Among 16 crystals that contain lutetium, we seek a crystal whose density equals 12.9 g/cm³ to within 0.3 g/cm³. Candidates are calculated one after the other with PBEsol, using VASP 6.6.1. The candidates are listed below with their mean atomic mass, which is known beforehand.

| candidate | structure | mean atomic mass (u) |
|---|---|---|
| LuAsF6 | R-3 | 45.48 |
| Ca3Lu | Cu3Au type | 73.80 |
| LuHf | P4/mmm | 176.73 |
| LuAg3P2 | Imm2 | 93.42 |
| LuIO | P4/nmm | 105.96 |
| LuCd | CsCl type | 143.69 |
| LuTl3 | Cu3Au type | 197.03 |
| LuH | rock salt | 87.99 |
| Lu2Tl | P6_3/mmc | 184.77 |
| LuN | rock salt | 94.49 |
| LuInNi4 | F-43m | 87.43 |
| LuAu2Si2 | I4/mmm | 125.02 |
| LuSi2 | P6/mmm | 77.05 |
| LuPd | CsCl type | 140.69 |
| Lu2MgH6 | P-3m1 | 42.25 |
| LuMgH5 | P4/mmm | 29.19 |

Among crystals that contain lutetium, a higher mean atomic mass has mostly gone with a higher density in earlier results, and the choice is made accordingly. For Ca3Lu, the first candidate, the calculation gives 3.3 g/cm³. The value lies below the target. Choosing a higher mean atomic mass, the next candidate is LuTl3 at 197.03 u, giving 13.0 g/cm³. This is the crystal that was looked for, and the search stops here.